# Finding the thickness of a film with (11-20) faces for a target mean nearest-neighbour distance in ScCu2IN2 (P-6m2)

We look for the thickness of a film with (11-20) faces that brings the mean nearest-neighbour distance of ScCu2IN2 (P-6m2) to 2.0807 Å (tolerance 0.0020 Å), calculating with PET-MAD-S 1.6 in UPET 0.3.1. The calculations can be run at 4.8, 6.5, 8.1 and 9.7 Å and at no other settings.

We start at 8.1 Å and obtain 2.0987 Å.

Too high, but one run alone gives no direction. A second run at 6.5 Å gives 2.0799 Å. The result lies within the tolerance, and the search ends after two runs.